Among 13 films with (10-10) faces, we look for one with a surface energy of 0.638 J/m², within 0.090 J/m². The surface energy is calculated with EAM in LAMMPS 22 Jul 2025 for one candidate after another.

The mean nearest-neighbour distance of each candidate is known from earlier calculations and is listed below.

| candidate | crystal structure | film | mean nearest-neighbour distance (Å) |
|---|---|---|---|
| AlCu(10-10) | R-3m | 7.1 Å | 2.5141 |
| ZrAl2(10-10) | P6_3/mmc | 9.2 Å | 2.7825 |
| AgAu(10-10) | R-3m | 4.2 Å | 2.7295 |
| TaAl(10-10) | R-3m | 6.7 Å | 2.7760 |
| TaCu(10-10) | R-3m | 5.6 Å | 2.5751 |
| Cu(10-10) | hcp | 8.7 Å | 2.5245 |
| Al(10-10) | hcp | 9.9 Å | 2.7298 |
| Ag(10-10) | P6_3/mmc | 7.4 Å | 2.8569 |
| TaW2(10-10) | P-3m1 | 7.9 Å | 2.7134 |
| ZrTi2(10-10) | P6/mmm | 8.1 Å | 2.8136 |
| Ru(10-10) | hcp | 9.4 Å | 2.6490 |
| Co(10-10) | hcp | 10.8 Å | 2.4695 |
| Cu5W(10-10) | P6_322 | 7.7 Å | 2.4907 |

We let earlier results for films with (10-10) faces guide the choice. In those, a larger mean nearest-neighbour distance mostly came with a lower surface energy.

Our first candidate, Cu(10-10), has a surface energy of 1.254 J/m².

Since we are above the target, we choose a crystal with a larger mean nearest-neighbour distance. Ru(10-10), at 2.6490 Å, gives 2.932 J/m².

Here the rule of thumb fails: the result for Ru(10-10) moved away from the target. The mean nearest-neighbour distance alone does not fix the outcome, and we keep searching. Since we are above the target, we choose a crystal with a larger mean nearest-neighbour distance. Ag(10-10), at 2.8569 Å, gives 0.655 J/m².

That is close enough to the target of 0.638 J/m², so this crystal is our answer.